# Setting the density of InSb (zinc blende) by varying the share of Sb replaced by Bi

For InSb (zinc blende), we look for the share of Sb replaced by Bi that brings the density to 5.46 g/cm³, within 0.07 g/cm³. The runs are done with MACE-MPA-0 in MACE. Runs can only be done at 0, 25, 50, 75 and 100 %. Nothing in between is available.

Starting at 75 %, the calculation returns 6.52 g/cm³.

The first value lies above the target. Which way to move is not yet known, so a second run follows at 50 %, with 6.18 g/cm³.

Not far enough yet, so the search moves on to 25 %, which gives 5.81 g/cm³.

Joining the last two results by a straight line gives about 1 % for the target. At 0 %, the nearest setting, the result is 5.44 g/cm³.

This lies within the tolerance, and the search ends.